This section determines the biaxial strain in the (001) plane at which LiCl (rock salt) has a band gap of 6.17 eV, within 0.01 eV, using PBE in GPAW. Runs are restricted to 0, +1.2, +2.4 and +3.6 %, and no intermediate settings can be computed.

At 0 %, the first run gives 6.27 eV.

Because the opening run already used the outermost setting and came out too high, the search could move in one direction only. The next run used +1.2 %, with the result 6.17 eV. This lies within the tolerance, and the search ends here.